The aim here is to find the pressure at which Ti4CN3 (Pm-3m) has a mean nearest-neighbour distance of 2.113 Å, within 0.001 Å. The calculations use PBEsol in the unnamed code. Keep in mind that results exist only at 0, 2.5, 5, 7.5 and 10 GPa.

The search begins at 7.5 GPa, with a result of 2.095 Å. The value so far is too low. Since pressure usually brings the atoms closer together, the next setting to try is 5 GPa, which gives 2.101 Å.

Drawing a straight line through the last two results puts the target near 0.0 GPa. The nearest setting we can use is 0 GPa, with a result of 2.112 Å. That result is within the tolerance, which ends the search.